Which of 10 crystals that contain yttrium has a density of 10.1 g/cm³, within 0.2 g/cm³? The density is calculated with LDA in the unnamed plane-wave code, one candidate at a time.

The table gives the known mean atomic mass for every candidate.

```
candidate           mean atomic mass (u)
YAl7N8 (Cm)                         24.4
YSb (rock salt)                    105.3
YS (rock salt)                      60.5
YTe (WC type)                      108.3
YRh2 (cubic Laves)                  98.2
YHg (CsCl type)                    144.7
YNi4Si (Cmmm)                       58.6
YInCu4 (F-43m)                      76.3
Cs2YTlF6 (Fm-3m)                    67.3
YNi2B2C (I4/mmm)                    40.0
```

Earlier results show a pattern for crystals that contain yttrium. Those with a higher mean atomic mass mostly also have a higher density, which guides the next pick.

The search starts with Cs2YTlF6, which gives 5.4 g/cm³.

Too low. Next comes YHg, with a higher mean atomic mass of 144.7 u, giving 10.1 g/cm³.

This is the crystal the search was for, and no further candidate is checked.